### Screening of crystals of space group Imm2 for a given density

The search covers 8 crystals of space group Imm2. Density is calculated successively with LDA in Quantum ESPRESSO 7.5 until a value within 0.20 g/cm³ of 5.99 g/cm³ is found.

Each candidate is listed with its known mean atomic mass.

\begin{tabular}{lr}
\hline
candidate & mean atomic mass (u) \\
\hline
Al3As2P & 43.6 \\
SrCaHf2O6 & 58.1 \\
Hf3VN4 & 80.3 \\
Al2InP3 & 43.6 \\
B3PN2 & 15.2 \\
B3Sb2As & 58.5 \\
SiGeSn2O8 & 38.8 \\
P3N5 & 20.4 \\
\hline
\end{tabular}

Among crystals of space group Imm2, a higher mean atomic mass has mostly gone with a higher density in earlier results, and the search uses this.

The search starts with Al3As2P, which gives 3.36 g/cm³. Since the value is below the target, B3Sb2As is chosen for its higher mean atomic mass (58.5 u). Result: 6.06 g/cm³. This crystal is the one that was looked for.